Calculations with EAM in LAMMPS 22 Jul 2025 were made to find at which biaxial strain in the (001) plane the density of Ni2Cu3 (C2/m) would come to 8.74 g/cm³, with a tolerance of 0.02 g/cm³. Only the settings -2, -1, 0, +1 and +2 % were open to calculation.

The search began at -1 %, where the value came out at 8.88 g/cm³. The current result was too high. As stretching a crystal usually lowers its density, the setting was moved to 0 %, where the value came out at 8.79 g/cm³. The last two runs, joined by a straight line, pointed to about +0.6 %. The next run was therefore made at +1 %, the nearest setting available, and gave 8.71 g/cm³. The results for 0 % and +1 %, two neighbouring settings, bracketed the target of 8.74 g/cm³ without either lying within the tolerance, so no setting was found. The closest result, 8.71 g/cm³, came from +1 %. A linear estimate put the crossing at about +0.6 %.